Searching crystals that contain antimony for a chosen minimum direct gap

We look for a crystal among 11 crystals that contain antimony whose minimum direct gap is 3.7 eV, within 0.1 eV. The minimum direct gap is calculated with PBE0@PBE, using GPAW, for one candidate after the other. The structures used here come from an earlier relaxation with PBEsol, not with the method of the present calculations.

We already have the mean atomic mass for all candidates, as listed below.

```
candidate            mean atomic mass (u)
Al3Ga2InSb6 (Cm)                     88.8
RbSbF6 (R-3)                         40.2
BaSrSb4O12 (P2/m)                    50.2
Rb3Sb2Cl9 (P321)                     58.5
Al3GaSb2As2 (P-4m2)                  68.0
K2NbSbO6 (Pmm2)                      38.9
K3Sb2Cl9 (P321)                      48.6
Ga4SbAs2P3 (Cm)                      64.3
Al4SbAsP2 (Pmm2)                     45.8
Ca4SbBr2N (I-4m2)                    57.0
AlGa3SbAs2P (Pm)                     67.3
```

We can narrow the search with a trend seen in earlier results for crystals that contain antimony: those with a higher mean atomic mass mostly have a smaller minimum direct gap. For Al3Ga2InSb6, the first candidate, the calculated minimum direct gap is 1.9 eV. Too low. The next choice is Al3GaSb2As2, with a lower mean atomic mass of 68.0 u, and it yields 2.1 eV. Since the result is below the target, we look for a lower mean atomic mass. Rb3Sb2Cl9, at 58.5 u, gives 3.8 eV. This result meets the tolerance, so this crystal is the one we wanted.